You vary the thickness of a film with (010) faces for MgZnO2 (Pmc2_1) until its electron affinity comes to 2.973 eV within 0.007 eV. The calculations run in the unnamed code with r2SCAN. Only the settings 5.6, 11.2, 16.8 and 22.4 Å are available for runs.

Run one uses 22.4 Å and returns 3.036 eV. The first value is too high, and the setting behind it already lies at the edge of the range. The remaining candidates all lie on one side, and 11.2 Å comes next. It yields 2.970 eV. With this result the search is complete.